For MoSeS (R3m), the biaxial strain in the (0001) plane is sought at which the density equals 6.130 g/cm³ to within 0.010 g/cm³. The runs were made in UPET 0.3.1 with PET-OMat-S+D3(BJ). For this question, results can be obtained at -1.5, -0.75, 0, +0.75 and +1.5 % only.

A first run was made at 0 %, giving 6.194 g/cm³. The value obtained so far is too high. Since stretching a crystal usually lowers its density, the next run is made with +1.5 %, which gives 6.074 g/cm³. According to a straight line through the last two points, the target lies at about +0.80 %. A run at the nearest setting, +0.75 %, yielded 6.133 g/cm³. As the target is reached within the tolerance, the search is stopped. Three runs were made in all.